## Choosing from crystals that contain germanium on the basis of effective electron mass

The task is to find, among 12 crystals that contain germanium, one with an effective electron mass of 0.45 mₑ to within 0.02 mₑ. Candidates are calculated one by one with r2SCAN in VASP. Before these calculations, the structures were relaxed with PBEsol.

Values of the minimum direct gap from earlier calculations are given for each candidate in the table below.

```
candidate   structure  minimum direct gap (eV)
Ti2Pt2SiGe        R3m                     1.45
GeSnPb2S6        Amm2                     1.67
GePbB2O6          R-3                     4.90
ZrGeO4             Pc                     4.19
ZnCdGe4O10       Amm2                     1.82
Si4Ge5Sn           Cm                     0.81
NbInGe2O6      P4/mmm                     1.85
SiGe             Imm2                     0.61
GeC2O6           C222                     4.99
CdGeH2O4           Pm                     2.10
ZrSi2GeO8       I-4m2                     2.17
Si3GeSn2         Imm2                     0.36
```

Earlier results for crystals that contain germanium show that those with a larger minimum direct gap mostly have a larger effective electron mass. This guides the choice of candidate. For NbInGe2O6, the first candidate, the effective electron mass comes out at 0.28 mₑ. The result falls short of the target. The next candidate is therefore ZrSi2GeO8, whose minimum direct gap is larger at 2.17 eV, and it yields 0.42 mₑ. The value lies below the target, so ZrGeO4, whose minimum direct gap of 4.19 eV is larger, is calculated next, giving 0.96 mₑ. The minimum direct gap of the wanted crystal should lie between 2.17 eV and 4.19 eV, on the evidence of the results so far and the rule behind the search. No untried candidate is to be found there, so the search stopped after three runs. The nearest result was 0.42 mₑ, for ZrSi2GeO8.